# Selection of a crystal with a target formation energy from crystals of three elements

The aim is to identify which of 12 crystals of three elements has a formation energy of -2.509 eV/atom within 0.090 eV/atom. Candidates are calculated one after another with PBEsol in VASP. Below, each candidate is listed with its mean nearest-neighbour distance from earlier calculations.

| candidate | structure | mean nearest-neighbour distance (Å) |
|---|---|---|
| Sn3TeSe2 | P-3m1 | 3.0078 |
| GaNi2Sb | Pmn2_1 | 2.4188 |
| CrMoO6 | Pmc2_1 | 1.6648 |
| MgBe2N2 | P-3m1 | 1.8512 |
| TaVO4 | Pmma | 1.8588 |
| NbO2F | P4/mmm | 1.9526 |
| In2SiF6 | Fm-3m | 1.9949 |
| Li12BiSb3 | Pm-3m | 2.8145 |
| TiAgIr2 | P4/mmm | 2.7237 |
| ZnSiN2 | P3m1 | 1.7806 |
| Cd5HgSe6 | P-3m1 | 2.8195 |
| NiMoSi2 | P2_1 | 2.3692 |

Earlier results for crystals of three elements show that those with a larger mean nearest-neighbour distance mostly have a higher formation energy. This is used to guide the choice of candidates.

For NbO2F, the first candidate, the calculated formation energy is -2.797 eV/atom.

The last result falls short of the target. A candidate with a larger mean nearest-neighbour distance is therefore calculated: In2SiF6 (1.9949 Å), which yields -2.536 eV/atom.

With this result inside the tolerance, the crystal is identified as the one sought, after two runs.